For Sn2PClO4 (Ama2), the biaxial strain in the (001) plane is sought at which the in-plane stress equals 0.72 GPa within a tolerance of 0.10 GPa. The calculations use PET-OMAD-S in UPET. At settings other than -1.6, -0.8, +0.8 and +1.6 %, no runs could be done.

The first run, at +1.6 %, gives 1.26 GPa.

The current result is too high, and more stretching needs more tensile stress. This fixes the side on which the next setting is chosen. At +0.8 % the calculation gives 0.65 GPa.

With this value the tolerance is met, and the search is complete.

Interpolating between the calculated points, exactly 0.72 GPa would be reached at about +0.892 %.